At which pressure does the volume per atom of Na2YAuCl6 (Fm-3m) come to 26.67 Å³, within a tolerance of 0.20 Å³? Calculations with optB88-vdW, carried out in CP2K, are used to answer this. Runs were possible at 0, 2, 4 and 6 GPa only, and the discussion below is confined to these settings.

Beginning at 0 GPa, the first run returns 29.55 Å³. At 4 GPa, the calculation gives 26.77 Å³. This setting was selected because the preceding value was too high and because pressure lowers the volume per atom. This lies within the tolerance, and the search therefore ends after two runs.